The task is to find, among 10 crystals that contain antimony, a crystal whose minimum direct gap is 0.782 eV within 0.070 eV. Calculations with PBEsol in GPAW 26.7.0 treat one candidate after another. For each candidate, the volume per atom is already known from previous calculations:

```
candidate    structure  volume per atom (Å³)
Ca2BiSbO6         C2/m                  13.9
LaIn2SbO6        P-3m1                  15.0
CsMgSb          P4/nmm                  35.2
B3SbAsP           P3m1                  14.3
KZnSb            P-6m2                  30.6
Al4Sb3P          P-43m                  26.7
MgSiSb2         Pna2_1                  29.8
B2SbAs           P-4m2                  15.6
AlGa6SbAs6          Cm                  23.8
Na2Sb2TeSe3         Pm                  26.6
```

Previous work on crystals that contain antimony shows that their volumes per atom and minimum direct gaps mostly move in opposite directions, which guides the selection.

For B3SbAsP, calculated first, the result is 1.560 eV. The result is above the target. We turn to AlGa6SbAs6, whose volume per atom is larger at 23.8 Å³, and obtain 0.289 eV. The result is below the target. We turn to B2SbAs, whose volume per atom is smaller at 15.6 Å³, and obtain 0.825 eV. That settles the search: this crystal is the one wanted.